### Finding a target mean nearest-neighbour distance among crystals that contain tantalum

Which of 12 crystals that contain tantalum has a mean nearest-neighbour distance of 2.845 Å, within 0.030 Å? We calculate the mean nearest-neighbour distance with r2SCAN in VASP, one candidate at a time.

We start from the mean atomic mass of each candidate, which the table gives:

| candidate | structure | mean atomic mass (u) |
|---|---|---|
| LaScTa2O8 | P2 | 56.15 |
| Ti2TaIrO8 | Pmmm | 49.74 |
| Ta3Nb3C2S4 | P-3m1 | 81.15 |
| Ta3NbAl12 | Im-3m | 59.97 |
| Ti2TaVO8 | Cm | 37.97 |
| Ta2MoCN2 | Amm2 | 82.98 |
| Hf2TaNbN4 | Pmm2 | 85.86 |
| Ta2Mo | Fmmm | 152.62 |
| TaGe2 | P6_222 | 108.74 |
| HfTiTa2Si4 | R3m | 87.57 |
| Ta5Nb | P2/m | 166.28 |
| TaW6Mo | R-3m | 172.49 |

The choice follows a trend from earlier results for crystals that contain tantalum: those with a higher mean atomic mass mostly have a larger mean nearest-neighbour distance.

1. We begin with HfTiTa2Si4 and obtain 2.569 Å.
2. Too low, so we pick a crystal with a higher mean atomic mass, namely TaGe2 at 108.74 u. It yields 2.660 Å.
3. A linear estimate from the last two results points to a mean atomic mass near 151.78 u. The closest remaining candidate is Ta2Mo (152.62 u), which yields 2.718 Å.
4. This is too low, so the next candidate has a higher mean atomic mass: Ta5Nb, with 166.28 u. It gives 2.850 Å.

So the search ends here, with the crystal it looks for.